The minimum direct gap is to be calculated with AM05 in SIESTA, one crystal at a time, until one of 10 crystals that contain arsenic is found with a value of 1.1 eV, within 0.1 eV. Lattice and atomic positions were taken from an earlier relaxation carried out with r2SCAN.

The following table lists the candidates with their mean atomic mass, which is known beforehand.

```
candidate	structure	mean atomic mass (u)
ScAlGaInAs4	Pm	70
B6AsN5	Cm	17
BaHfAs2O8	P-3m1	49
GaAlAs2	Pmc2_1	62
Ga2In4As3P3	Cm	76
ZnSiAsP	Cc	50
La3Au3As4	I-43d	131
Al7Sb2As4P	R3m	55
Al4GaAsP4	R3m	38
Ga2BAs3	P3m1	63
```

The choice of candidates is guided by a trend seen in earlier results for crystals that contain arsenic: where the mean atomic mass is higher, the minimum direct gap is mostly smaller.

1. The first candidate is Ga2BAs3, with a minimum direct gap of 0.3 eV.
2. Because the last result falls short of the target, Al4GaAsP4 is taken next for its lower mean atomic mass of 38 u. Its result is 1.9 eV.
3. Assuming a linear relation through the last two results, the target corresponds to a mean atomic mass of about 50 u. The remaining candidate closest to this is ZnSiAsP, with a mean atomic mass of 50 u, and it yields 1.2 eV.

With this the search is complete. This crystal meets the target of 1.1 eV within the tolerance.